Locating the biaxial strain in the (0001) plane at which InAsO4 (P3_121) attains a given volume per atom

To establish the biaxial strain in the (0001) plane that gives InAsO4 (P3_121) a volume per atom of 15.460 Å³ (tolerance 0.030 Å³), a series of PBEsol calculations was performed with VASP. Runs are available at 0, +0.8, +1.6 and +2.4 % and at no other settings.

At +2.4 %, the initial run gave a value of 15.659 Å³. The current result was too high, and given that stretching a crystal usually gives it more volume, the appropriate next setting was +0.8 %. This run returned 15.264 Å³. A linear estimate based on the last two runs places the target near +1.59 %. We therefore calculated at +1.6 %, the closest available setting, and obtained 15.463 Å³. The result is within the tolerance, and no further runs were needed. In total the search took three runs.